Calculations with PBEsol+D3(BJ) in GPAW are used to identify which of 13 crystals that contain aluminium has a band gap of 2.06 eV, within 0.10 eV. The candidates are treated one at a time. The crystal structures used here had previously been relaxed with PBE.

The known mean atomic masses of the candidates are listed in the table below.

| candidate | structure | mean atomic mass (u) |
|---|---|---|
| Al2Ga4AsP2N3 | C2 | 42.6 |
| AlN | rock salt | 20.5 |
| Zn2Al3InO8 | Cm | 32.5 |
| MgAl4SnO8 | F-43m | 27.1 |
| AlGa5P6 | Cm | 46.8 |
| Mg2Al2O5 | P-1 | 20.3 |
| AlGa2InS6 | Cm | 47.4 |
| AlGa3In4Sb4As4 | R3m | 92.6 |
| GaAlSb2 | P-4m2 | 85.1 |
| AlGa2In2Sb5 | Imm2 | 100.5 |
| AlGa2In2Sb2As3 | Cm | 86.4 |
| AlCuSe2 | I-42d | 62.1 |
| Al4B3P7 | Cm | 25.5 |

Among crystals that contain aluminium, a higher mean atomic mass has mostly gone with a smaller band gap in earlier results, and the search makes use of this.

The first crystal calculated is AlGa2InS6, with the result 0.90 eV.

As the value falls short of the target, the next candidate is chosen with a lower mean atomic mass. This is AlN (20.5 u), which yields 4.36 eV.

A straight line through the last two results puts the target at a mean atomic mass of about 38.4 u. Al2Ga4AsP2N3 comes nearest among those left, at 42.6 u. It gives 0.21 eV.

A straight line through the last two results puts the target at a mean atomic mass of about 32.7 u. Of the remaining candidates, Zn2Al3InO8 comes nearest (32.5 u), and it gives 2.03 eV.

This crystal is the one looked for, and no further candidates need to be examined.